Which of 9 crystals of three elements has a shear modulus of 88.3 GPa, within 4.0 GPa? I calculated the shear modulus with MACE-MPA-0 in MACE, one candidate at a time. For each candidate, the volume per atom is already known from earlier calculations. I collect these values in the following table.

```
candidate  structure  volume per atom (Å³)
Ta3RuC2     P6_3/mmc                12.975
Ti2Nb3N5        R-3m                10.351
Al2BiAs        P-4m2                27.836
Ni5PdGe3        Amm2                12.568
LaAl7Au3        R-3c                18.779
HfVO4        P-42_1m                11.541
GaFe3Co4      P4/mmm                11.765
Rb2TeBr6       Fm-3m                38.400
ThSiO4      I4_1/amd                13.777
```

I relied on a trend seen in earlier results for crystals of three elements: where the volume per atom is larger, the shear modulus mostly falls.

1. The first candidate is ThSiO4, and its shear modulus comes out as 61.0 GPa.
2. That is too low, so I turned next to a crystal with a smaller volume per atom: Ti2Nb3N5, whose volume per atom is 10.351 Å³. It gives 120.7 GPa.
3. The linear estimate from the last two results is a volume per atom of about 12.210 Å³. Among the remaining crystals, Ni5PdGe3 with 12.568 Å³ is nearest, and its result is 47.7 GPa.
4. A straight line through the last two results puts the target at a volume per atom of about 11.335 Å³. Of the remaining candidates, HfVO4 comes closest (11.541 Å³), and it gives 90.2 GPa.

This crystal is the one I was looking for.